# Adjusting pressure to reach a chosen mean nearest-neighbour distance in ZrTi2Si2Ge (Cmmm)

Aim of this series: the pressure giving ZrTi2Si2Ge (Cmmm) a mean nearest-neighbour distance of 2.6106 Å within 0.0020 Å, found from runs with PBE in VASP. Runs were possible only at 0, 5, 10 and 15 GPa.

A first calculation at 0 GPa gave 2.6270 Å.

Since the value was too high and pressure usually brings the atoms closer together, the setting was moved to 5 GPa. That run gave 2.6115 Å.

The result lay within the tolerance, so the search stopped there.